# Finding the biaxial strain in the (0001) plane that gives V2WN3 (P3) the wanted mean nearest-neighbour distance

The task here is to find the biaxial strain in the (0001) plane at which V2WN3 (P3) has a mean nearest-neighbour distance of 1.9824 Å, allowing 0.0020 Å either way. The calculations use r2SCAN in VASP. For this question, I am limited to -1, 0, +1 and +2 %.

A run at 0 % comes first, and it yields 1.9716 Å. My result is too low at this point. Since stretching a crystal usually moves its atoms apart, the next setting should be +2 %. It gives 1.9941 Å. From the last two runs, a straight line suggests about +1.0 %. I take +1 %, the nearest available setting, which gives 1.9827 Å. This result lies within the tolerance of the target value, so no further run is needed.